### Finding the biaxial strain in the (001) plane that gives LuInAu2 (Heusler) the wanted strain normal to the plane

We want the biaxial strain in the (001) plane that brings the strain normal to the plane of LuInAu2 (Heusler) to -2.494 %, allowing 0.500 % either way. Calculations with PBE in GPAW settle this. Calculations are only available at the following settings: -3, -1.5, +1.5 and +3 %.

Our first run is at -3 % and gives 5.068 %.

The value so far is too high. Since a crystal that is stretched in a plane usually gets thinner across it, the next setting to try is +1.5 %, which gave -2.328 %.

We have our answer: +1.5 %, with a result of -2.328 %. That took two runs.